Setting pressure to reach a chosen minimum direct gap in Bi2S2O (P4/nmm)

At which pressure does the minimum direct gap of Bi2S2O (P4/nmm) reach 1.019 eV, within 0.006 eV? This is determined here through r2SCAN+D3(BJ) calculations in VASP. Calculations are available only at the following settings: 0, 2, 4 and 8 GPa.

A first calculation is made at 2 GPa, with the result 1.056 eV.

Being too high, the result calls for a second run to establish the direction. At 4 GPa, the value is 1.019 eV.

With this result inside the tolerance, the search stops.